Here, 14 crystals of space group I4_1/amd that contain oxygen are candidates. One of them should have a band gap of 3.8 eV, within 0.2 eV. The candidates are calculated one by one with PBE, using the unnamed code. For each candidate, the mean atomic mass is known in advance. The values are as follows.

| candidate | mean atomic mass (u) |
|---|---|
| CaC4O4 | 17 |
| Pb2O | 143 |
| ZrSiO4 | 31 |
| BiVO4 | 54 |
| Ir2O | 133 |
| Mg2O | 22 |
| Cu2O | 48 |
| SnO2 | 50 |
| HfO2 | 70 |
| La2O | 98 |
| Ca2O | 32 |
| ZrO2 | 41 |
| SiO2 | 20 |
| Sr2AlO | 55 |

It has been found for crystals of space group I4_1/amd that contain oxygen that, where the mean atomic mass is higher, the band gap is mostly smaller. This guides the search.

First, Mg2O is calculated. The result is 0.0 eV.

The result is too low. A lower mean atomic mass is therefore sought. CaC4O4 is chosen (17 u), and it gives 3.8 eV.

The target of 3.8 eV is met by this crystal. The search stops here.